For YInAg4 (F-43m), the share of Ag replaced by Au is varied until the density of states near the Fermi level reaches 0.143 states/eV per atom, within 0.005 states/eV per atom. Each value comes from LDA in GPAW 26.7.0. Settings available for runs: 0, 25, 50, 75 and 100 %. Intermediate values are not covered.

We start at 25 % and obtain 0.158 states/eV per atom. That is too high, and one run does not show which way to go, so a second run is made at 0 %. It gives 0.146 states/eV per atom. The result lies within the tolerance, and the search ends after two runs.